The aim is to find, among 15 crystals that contain arsenic, one with a density of 4.14 g/cm³ within 0.10 g/cm³. Candidates are calculated one at a time with MACE-MPA-0 in MACE.

The table below gives the known mean atomic mass of every candidate.

| candidate | structure | mean atomic mass (u) |
|---|---|---|
| V2AsPO8 | I-4 | 27.98 |
| Ga5InAs4P2 | R3 | 68.76 |
| Al5BAs6 | P3m1 | 49.60 |
| LiGa3As2Se2 | P-4m2 | 65.49 |
| Al3InAs4 | Pm | 61.93 |
| GaAlAs2 | Cm | 61.64 |
| Al2GaAs3 | Cm | 58.08 |
| Al5As2P3 | Imm2 | 37.77 |
| AlIn3As4 | R3m | 83.89 |
| LiGaAs2O7 | C2 | 30.77 |
| Gd2AsO2 | I4/mmm | 84.28 |
| ZnBeSn2As4 | I-42m | 76.44 |
| YAl2Ga2InAs6 | Cm | 70.56 |
| Ca3AsN | Pnma | 41.83 |
| In2AsP | P4/nmm | 83.88 |

Previous calculations on crystals that contain arsenic show a tendency for the density to be higher when the mean atomic mass is higher, and this informs the selection.

The search begins with Ca3AsN. Its density is calculated as 3.22 g/cm³. The result falls short of the target, so the search turns to a higher mean atomic mass. With GaAlAs2, whose mean atomic mass is 61.64 u, the value is 4.33 g/cm³. From a straight line through the last two points, a mean atomic mass of about 58.25 u is expected to meet the target. Al2GaAs3 comes closest at 58.08 u and gives 4.11 g/cm³. This crystal fulfils the requirement. No further candidates are examined.